The question was at which strain along [010] under uniaxial stress the volume per atom of AuTe2I (Pmma) would be 31.93 Å³, with a tolerance of 0.02 Å³. It was answered by runs with PET-OMat-S in UPET. Calculations could be carried out only at -2.4, -1.6, -0.8 and 0 %.

A first calculation at 0 % yielded 32.24 Å³. The value so far was too high. Since stretching a crystal usually gives it more volume, the next run used −0.8 %, which gave 32.13 Å³. A linear estimate from the last two runs gave about −2.25 %, and the calculation was therefore made at −2.4 %, the nearest setting, yielding 31.94 Å³. The result lay within the tolerance around the target of 31.93 Å³, so no further run was made.